Target: a band gap of 5.091 eV for SiO2 (rutile), to within 0.040 eV, by varying the biaxial strain in the (001) plane. Calculations were done with PBEsol in Quantum ESPRESSO. Only -1.5, 0, +1.5 and +3 % can be used as settings for the runs.

The run at 0 % comes out at 5.353 eV.

Too high, but a single run gives no direction, so we added a run at +1.5 %. It gives 5.115 eV. Close enough to 5.091 eV, so the search is complete.